**Finding the pressure that gives Au (fcc) a target transverse speed of sound**

The goal is the pressure that brings the transverse speed of sound of Au (fcc) to 1.11 km/s, within 0.01 km/s. We calculate with PET-OMAD-S in UPET. For this question, the data set offers runs at 0, 3, 6 and 12 GPa and nowhere else.

The search begins at 0 GPa, which gives 0.95 km/s.

A value that is too low at the outermost setting leaves only one direction open. The search therefore tries 6 GPa next and obtains 1.11 km/s.

This value falls within the tolerance of the target, so the search ends here after two runs.